Target static permittivity for Si5GeN8 (R-3m): search over biaxial strain in the (0001) plane

Calculations with PBEsol in VASP 6.6.1 are used to determine the biaxial strain in the (0001) plane at which the static permittivity of Si5GeN8 (R-3m) equals 13.82, within 0.05. Runs can be performed at -1.5, -0.75, 0, +0.75 and +1.5 %, and at no other setting.

Run 1 is made at 0 % and gives 13.25. Too low so far. The direction cannot be inferred from a single run, so the next run is at -0.75 %, with a result of 13.00.

Linear estimation from the last two runs places the target near +1.71 %. The closest available setting, +1.5 %, gives 13.84. This meets the target within the tolerance. In total, three runs were needed.